Finding the biaxial strain in the (100) plane at which Sc4GaN5 (C2/m) reaches a target density

At which biaxial strain in the (100) plane does the density of Sc4GaN5 (C2/m) reach 4.663 g/cm³, within 0.010 g/cm³? We answer this with PET-OMat-S calculations in UPET. Only a fixed set of settings can be used. These are -2, -1, 0, +1 and +2 %.

Our first calculation is at 0 %. It yields 4.724 g/cm³.

With the value too high, and knowing that stretching a crystal usually lowers its density, we choose +2 %. This run gives 4.594 g/cm³.

Fit a straight line to the last two points. It predicts the target at about +0.9 %. So we try +1 %, which gives 4.658 g/cm³.

This meets the target. The search is over after three runs.